Crystals of three elements: locating a target mean nearest-neighbour distance

Given 13 crystals of three elements, we look for one whose mean nearest-neighbour distance equals 2.32 Å within 0.04 Å, calculating candidates one by one with PBEsol in VASP.

The mean atomic mass is already known for each candidate:

```
candidate  structure  mean atomic mass (u)
Hf3SnO8         Amm2                  65.2
NiPtRu2         Pmmm                 114.0
LaIn2N3        P-3m1                  68.4
LiInCl2       P4/mmm                  48.2
HfNiO3           R3c                  57.0
SrYGa8          C2/m                  73.4
Cd3Cu3P4       P-43m                  65.2
BaMn4O8         R-3m                  37.3
SnPb3Se4        Pmm2                 132.0
Fe2Co2Pd         R3m                  67.2
AgGaS2         I-42d                  60.4
Fe2CoSi        F-43m                  49.7
Sc3BiN4         C2/m                  50.0
```

In earlier results for crystals of three elements, crystals with a higher mean atomic mass mostly have a larger mean nearest-neighbour distance. This rule, which applies to crystals of three elements, directs the search.

We begin with Cd3Cu3P4 and obtain 2.44 Å. The result exceeds the target. We therefore choose HfNiO3, whose mean atomic mass is lower (57.0 u), and obtain 2.03 Å. A linear estimate based on the last two runs points to a mean atomic mass of about 62.8 u. AgGaS2, at 60.4 u, is the nearest remaining choice and gives 2.34 Å. The result for AgGaS2, 2.34 Å, satisfies the condition. The search ends after three runs.